We look for the share of Li replaced by Na that brings the mean nearest-neighbour distance of Li2O (antifluorite) to 2.2549 Å, allowing a deviation of 0.0200 Å. The runs are PBEsol calculations carried out in VASP. Calculations are available only at 0, 25, 62.5, 87.5 and 100 %, so the answer has to be chosen from among these settings.

The search opens with a run at 25 %, which gives 2.1296 Å.

The result falls short of the target, and one run cannot tell us which way to go. A second run at 0 % gives 1.9856 Å.

A straight line through the last two runs reaches the target at about 47 %. The nearest available setting is 62.5 %, which gives 2.2543 Å.

This meets the target of 2.2549 Å within the tolerance, which ends the search.